In this section I look among 16 crystals that contain gallium for one whose minimum direct gap is 6.2 eV, to within 0.2 eV. Each candidate was calculated in turn with PBE0@PBE, using GPAW. I did not relax the structures with the method used for the properties but beforehand, with LDA. To guide the search, I use the mean atomic mass, which is known for all candidates and given below.

| candidate | structure | mean atomic mass (u) |
|---|---|---|
| Al3GaSbAs3 | Cm | 62 |
| Ga7InAs8 | P3m1 | 75 |
| GaAlSb2 | Cm | 85 |
| GaAlN2 | R3m | 31 |
| GaN | rock salt | 42 |
| GaAlN2 | P3m1 | 31 |
| AlGa3Sb4 | Amm2 | 90 |
| GaB2AsN2 | Cm | 32 |
| ZnGa2SiO6 | I4/m | 33 |
| Ga7InN8 | P3m1 | 45 |
| AlGaO3 | C2/m | 29 |
| GaInP2 | P3m1 | 62 |
| Ga2O3 | R-3c | 37 |
| Al2GaP3 | P3m1 | 36 |
| Al2GaInN4 | I-4 | 37 |
| AlGaIn2Sb4 | Pmm2 | 102 |

Earlier results for crystals that contain gallium show that those with a higher mean atomic mass mostly have a smaller minimum direct gap. I use this to guide the choice of the next candidate.

1. The first candidate is GaAlN2 (R3m), with a minimum direct gap of 4.9 eV.
2. Since the value falls short of the target, the next candidate should have a lower mean atomic mass. I chose AlGaO3 (29 u) and obtained 6.1 eV.

With this, I have found the crystal sought. The search took two runs.